**Search over biaxial strain in the (0001) plane for a prescribed mean nearest-neighbour distance in AlN (wurtzite)**

The aim is to find the biaxial strain in the (0001) plane at which the mean nearest-neighbour distance of AlN (wurtzite) equals 1.8880 Å to within 0.0009 Å. Calculations were performed with PET-MAD-S 1.6 in UPET 0.3.1. The computed settings are restricted to -0.5, 0, +0.5 and +1 %.

At +0.5 %, the first calculation yields 1.8940 Å. The value obtained so far is too high, and stretching a crystal usually moves its atoms apart. The search therefore moved to 0 %, where the result is 1.8881 Å. This meets the target within the tolerance, so the search terminates.